We want the biaxial strain in the (0001) plane at which the volume per atom of TiWSe3S (P3m1) comes to 19.91 Å³, give or take 0.06 Å³. Calculations with PBE+D3(BJ) in VASP should tell us. Keep in mind that the calculations can only be done at 0, +1, +2 and +3 %.

The first run, at 0 %, gives 19.73 Å³. So far the result is too low. We know that stretching a crystal usually gives it more volume, so that points to +2 % as the next setting. It gives 20.37 Å³. From the last two runs, a linear estimate lands at about +0.6 %. The closest setting we can use is +1 %. Result: 20.05 Å³. The search ends without a match. 0 % and +1 % are neighbouring settings whose results bracket 19.91 Å³, yet both miss the tolerance. Best available: +1 %, with 20.05 Å³. Interpolating linearly between them gives about +0.6 %.